Finding the biaxial strain in the (0001) plane at which WMo3Se5S3 (P3m1) reaches a wanted mean nearest-neighbour distance

Here I determine the biaxial strain in the (0001) plane at which WMo3Se5S3 (P3m1) reaches a mean nearest-neighbour distance of 2.479 Å, within 0.002 Å, by calculation with PET-MAD-S 1.6+D3(BJ) in UPET. For the calculations, I am limited to -3, -1.5, 0, +1.5 and +3 %.

At -3 % I obtain 2.445 Å. With the value too low, I use the fact that stretching a crystal usually moves its atoms apart and pick 0 % next. This gives 2.467 Å. I draw a straight line through the last two results. It meets the target near +1.6 %, so I run at +1.5 %, the closest setting, and get 2.479 Å. The result lies within the tolerance, and I end the search.